## Finding the biaxial strain in the (0001) plane that gives ZnGeN2 (R-3m) the wanted density

Here we search for the biaxial strain in the (0001) plane that gives ZnGeN2 (R-3m) a density of 7.38 g/cm³, within 0.01 g/cm³. Each run is a calculation with PBEsol in Quantum ESPRESSO 7.5. Only the settings -1, -0.5, 0, +0.5 and +1 % can be used for the runs, so we have to pick from this list.

We start at 0 % and get 7.27 g/cm³. Our result is too low, so we need to move the setting. We know that stretching a crystal usually lowers its density. That points us to −1 %, which gives 7.38 g/cm³. This result is within the tolerance, and we are done after two runs.